Question: at which share of Sc replaced by Y does the transverse speed of sound of ScN (rock salt) reach 4.9 km/s, within 0.1 km/s? Answered by calculations with PBE in VASP 6.6.1. Settings that can be run are limited to 0, 25, 50, 75 and 100 %.

Starting at 0 %, the result is 6.0 km/s. The starting setting was the end of the available range, and its value was too high. The search can move in one direction only. Next: 25 %, giving 5.5 km/s. The last two runs, joined by a straight line, put the target near 55 %. At 50 %, the nearest setting, the result is 5.1 km/s. Still short of the target. Next run further on, at 75 %: 4.8 km/s. The target was 4.9 km/s, and this result is within tolerance. Done.